This memo tracks a search: for Ge (diamond), what strain along [001] under uniaxial stress brings the uniaxial stress to 1.841 GPa within 0.200 GPa? Each run uses PBE in VASP. The choice is restricted to the settings we can actually run, which are -2, -1, +1 and +2 %.

First up is +1 %, giving 0.828 GPa. So far the result is too low. We know that more stretching needs more tensile stress, so that points to +2 % as the next setting. It gives 1.710 GPa. The search ends here, since this is within the tolerance. Total: two runs.